### Matching a target maximum gap near the Fermi level within a set of point defects in crystals that contain lead

We searched 13 point defects in crystals that contain lead for a maximum gap near the Fermi level of 0.49 eV (within 0.03 eV). The maximum gap near the Fermi level of each candidate was computed in turn with r2SCAN in VASP.

The distance to the site's neighbours of each candidate is known from earlier calculations and is listed below.

| candidate | crystal structure | defect | mean distance to neighbours (Å) |
|---|---|---|---|
| Mg2Pb4SeS5 | P3m1 | Sb-doped, cell of 36 atoms | 2.88 |
| Pb2SeS | R-3m | 14.3% P | 2.92 |
| PbS | rock salt | Mg-doped, cell of 32 atoms | 2.77 |
| Pb7Se2S5 | P-1 | Bi-doped, cell of 28 atoms | 2.91 |
| Pb5Se4S | Immm | 12.5% P | 2.93 |
| Pb2SO5 | C2/m | 25% In | 2.45 |
| SnPbTeSe | R3m | 25% Cl | 3.15 |
| Pb8SeS7 | P2/m | 12.5% Sb | 2.86 |
| PbTe | rock salt | W-doped, cell of 32 atoms | 2.91 |
| CdPbTeS | R3m | Bi-doped, cell of 28 atoms | 3.05 |
| GePbTeS | R3m | 14.3% As | 2.57 |
| PbTiO3 | P4mm | 25% Sc | 2.06 |
| Pb4TeSe2S | Pmmm | As-doped, cell of 32 atoms | 3.00 |

For point defects in crystals that contain lead, earlier results indicate that the maximum gap near the Fermi level is mostly smaller where the distance to the site's neighbours is larger. We rely on this when choosing candidates.

The first candidate is Bi-doped Pb7Se2S5, with a maximum gap near the Fermi level of 0.59 eV. The result exceeds the target, which points to a larger distance to the site's neighbours. We therefore take As-doped Pb4TeSe2S (3.00 Å) and obtain 0.31 eV. A linear estimate from the two latest results points to a distance to the site's neighbours around 2.94 Å, and Pb5Se4S with 12.5% P (2.93 Å) is the nearest candidate still left. It gives 0.49 eV. This meets the target of 0.49 eV within the tolerance, so the search ends with this crystal.